Among 12 crystals that contain phosphorus, we seek one with an estimated Vickers hardness of 15.3 GPa to within 0.1 GPa, calculating the estimated Vickers hardness with MACE-MPA-0 in MACE for one candidate at a time.

The candidates are listed below together with their bulk modulus, as obtained in earlier calculations.

```
candidate          bulk modulus (GPa)
BP (wurtzite)                   145.6
GaIn3P4 (P-43m)                  70.4
Ga3SbP2 (Imm2)                   67.7
In2AsP (P3m1)                    58.6
Al2Ga4P3N3 (Cm)                  92.6
In3As2P (I-4m2)                  58.0
Al2Ga4AsP5 (P1)                  84.5
Al2AsP (P-4m2)                   91.7
Al2Ga6As7P (P3m1)                72.2
Al8SbP7 (R3m)                    89.0
In3SbP2 (Imm2)                   55.7
In4SbAsP2 (P-4m2)                54.6
```

For crystals that contain phosphorus, earlier data suggest that the estimated Vickers hardness is mostly higher where the bulk modulus is higher, which is used to direct the search.

1. We begin with Al2Ga4P3N3, for which the estimated Vickers hardness is 6.5 GPa.
2. The result is below the target, so BP, with a higher bulk modulus of 145.6 GPa, is calculated next and gives 15.4 GPa.

As this matches the target within the tolerance, the crystal sought has been found and the search terminates.